# A search among crystals that contain magnesium for a chosen effective hole mass

The search covered 12 crystals that contain magnesium, and the aim was an effective hole mass of 0.49 mₑ, within 0.02 mₑ. The effective hole mass was obtained for each candidate in turn with r2SCAN in VASP. Values of the minimum direct gap, known for each candidate from earlier work, are given in the table below.

```
candidate,minimum direct gap (eV)
LiMgSb (P6_3mc),2.0
MgCd3Te4 (Amm2),1.5
MgAg2SnSe4 (I-42m),0.4
CaMgSi2O6 (C2/c),5.9
MgTe (zinc blende),3.1
Mg2AsP7 (P1),0.8
Mg2BeCd2HgTe6 (Pm),1.5
MgTiAl2O6 (P4/mmm),1.1
CaMg2N2 (P-3m1),2.8
Rb2Mg2SbP (P4mm),1.6
Ca2MgSe3 (P-3m1),3.5
Mg3Zn3Cd2Te8 (Cmm2),2.0
```

Earlier results for crystals that contain magnesium had shown that those with a larger minimum direct gap mostly had a larger effective hole mass, and this guided the choice.

The search began with MgAg2SnSe4, which gave 0.23 mₑ. This was too low, so a crystal with a larger minimum direct gap was taken next: Mg2AsP7, whose minimum direct gap was 0.8 eV. It gave 0.38 mₑ. By a linear estimate through the last two results, the target lay at a minimum direct gap of about 1.1 eV. Of those not yet calculated, MgTiAl2O6, at 1.1 eV, came closest. It gave 0.71 mₑ. The search concluded after three runs without identifying the crystal. The interval from 0.8 eV to 1.1 eV was where its minimum direct gap should have fallen, as judged from the results and the rule that had directed the search. None of the untried candidates had a value in that range. The closest value recorded was 0.38 mₑ, belonging to Mg2AsP7.